## Tuning the lattice parameter a of Te (Pm-3m) by pressure

Which pressure gives Te (Pm-3m) a lattice parameter a of 3.0944 Å, within 0.0060 Å? This is determined with PBEsol in GPAW. No settings other than 0, 1, 2 and 4 GPa are available for runs.

At 0 GPa the result is 3.1440 Å.

So far the result is too high, and because pressure usually shortens the lattice parameters, the search moves to 1 GPa: 3.1271 Å.

Taking the last two runs as a straight line, the target falls at about 2.9 GPa. The closest setting available, 2 GPa, yields 3.1116 Å.

The last two runs, joined by a straight line, put the target at about 3.1 GPa. The run at 4 GPa, nearest available, gives 3.0835 Å.

No available setting gives 3.0944 Å within the tolerance. It falls between the results for 2 GPa and 4 GPa, and the closer of these is 4 GPa, with 3.0835 Å. Linear interpolation suggests about 3.2 GPa.

For reference, the complete sequence of runs is tabulated below.

| pressure (GPa) | a (Å) |
|---|---|
| 0 | 3.1440 |
| 1 | 3.1271 |
| 2 | 3.1116 |
| 4 | 3.0835 |